Which of the crystals of space group Fm-3m came closest to the wanted formation energy

Which of 9 crystals of space group Fm-3m had a formation energy of -1.7246 eV/atom, within 0.1000 eV/atom? To find out, we calculated the formation energy of one candidate at a time, using PBE in GPAW 26.7.0. Before starting, we collected the mean nearest-neighbour distance of every candidate from earlier calculations, as shown in the following table.

| candidate | mean nearest-neighbour distance (Å) |
|---|---|
| GaPb3 | 3.36 |
| BaCaHf2O6 | 2.26 |
| Ba2ScTaO6 | 2.21 |
| TiTl2AgF6 | 2.25 |
| Ca2TiMoO6 | 2.12 |
| Na6CdCl8 | 2.76 |
| TlPb3 | 3.45 |
| InPb3 | 3.42 |
| Sr2FeH6 | 1.85 |

We used a trend seen in earlier results for crystals of space group Fm-3m: those with a larger mean nearest-neighbour distance mostly had a higher formation energy. This guided which candidate we picked.

The search started with TiTl2AgF6. The calculation gave -2.2391 eV/atom. Too low. We moved to a crystal with a larger mean nearest-neighbour distance and chose BaCaHf2O6, at 2.26 Å. Its result was -3.2340 eV/atom. Against the rule of thumb, BaCaHf2O6 took us further from the target. This showed that the mean nearest-neighbour distance alone did not decide the result, and the search went on. We were below the target. Following the rule of thumb, we tried Na6CdCl8, whose mean nearest-neighbour distance of 2.76 Å is larger. The result was -1.7186 eV/atom. This was the crystal we had been looking for, so the search stopped here.